# Matching a wanted maximum zone-centre phonon frequency without LO shift among crystals with the rock-salt structure

We have 9 crystals with the rock-salt structure and want one with a maximum zone-centre phonon frequency without LO shift of 139.4 cm⁻¹, give or take 20.0 cm⁻¹. Each candidate gets its own r2SCAN+D3(BJ)-ATM calculation in the unnamed code. Each candidate's mean nearest-neighbour distance comes from earlier calculations and appears in the table below.

```
candidate  mean nearest-neighbour distance (Å)
NaCl                                     2.784
CaO                                      2.389
CaTe                                     3.171
TiN                                      2.111
NaI                                      3.202
NaBr                                     2.951
MgO                                      2.096
SrO                                      2.572
NaH                                      2.376
```

Among crystals with the rock-salt structure, a larger mean nearest-neighbour distance mostly goes with a lower maximum zone-centre phonon frequency without LO shift, according to earlier results. The search uses this to pick its next candidate. The first candidate is CaO, and its maximum zone-centre phonon frequency without LO shift comes out at 290.5 cm⁻¹. To bring the value down, we try NaBr, with a mean nearest-neighbour distance of 2.951 Å, which is larger. It returns 147.0 cm⁻¹. NaBr meets the target with 147.0 cm⁻¹, after two runs.